**Data on W5Mo3 (P2): change in volume per atom versus pressure**

The aim here is to find the pressure at which the change in volume per atom of W5Mo3 (P2) reaches −3.562 % within 0.200 %, using EAM calculations in LAMMPS. Runs are available at 4, 8, 12 and 16 GPa and at no other settings, which means the setting in question can only be one of these.

A first calculation at 4 GPa yields −1.296 %. The first run sat at one end of the available settings, and its value came out too high. That left settings on one side only, so the search moved to 12 GPa, which gave −3.671 %. Since the value is within the tolerance, the search ends at this run, having used two runs in total. An interpolation between the runs places the exact value of −3.562 % at roughly 11.63 GPa.